**Finding the biaxial strain in the (010) plane that gives Al2Ga2SbAs2P (Aem2) a set volume per atom**

Target: a volume per atom of 23.26 Å³ for Al2Ga2SbAs2P (Aem2), within 0.06 Å³. Calculations with MACE-MPA-0 in MACE search over biaxial strain in the (010) plane. Only the settings -4.5, -3, -1.5 and 0 % are available for runs.

A first calculation at 0 % yields 24.13 Å³. It is known that stretching a crystal usually gives it more volume. With the current value too high, the next setting is -1.5 %, giving 23.67 Å³. A linear estimate from the last two runs puts the target near -2.8 %. The closest setting, -3 %, yields 23.24 Å³. This is within tolerance of the target, 23.26 Å³, and the search ends after three runs.

All runs, in the order made:

| strain (%) | volume per atom (Å³) |
|---|---|
| 0 | 24.13 |
| -1.5 | 23.67 |
| -3 | 23.24 |